This part asks at which thickness of a film with (11-20) faces the mean nearest-neighbour distance of HfBe2 (P6/mmm) comes to 2.3200 Å, with a tolerance of 0.0004 Å. To answer this, calculations were run with r2SCAN in VASP. It should be kept in mind that runs are possible only at 5.6, 7.5, 9.4 and 11.3 Å.

A first run is made at 5.6 Å, and it gives 2.3155 Å. Since the first result was too low and it came from the setting at the very end of the range, the search had to move in the only direction left. This led to 7.5 Å, which gave 2.3199 Å. This is within the tolerance of the target, so the search ends here.